### ZnGeO3 (C2/c): dependence of the minimum direct gap on strain along [001] under uniaxial stress

The aim is to find the strain along [001] under uniaxial stress at which the minimum direct gap of ZnGeO3 (C2/c) equals 4.12 eV to within 0.01 eV. Calculations were performed with mBJ in VASP 6.6.1. Atomic positions and cell parameters were taken from earlier relaxations with PBE. Calculations are available only at 0, +1.2, +2.4 and +3.6 %.

The first run, at 0 %, gives 4.06 eV.

An end setting was used first and its value is too low. Only one side is left to search, and +1.2 % comes next, with 4.09 eV.

A straight line through the last two runs reaches the target at about +2.4 %. The nearest available setting is +2.4 %, which gives 4.12 eV.

This meets the target within the tolerance, so the search terminates.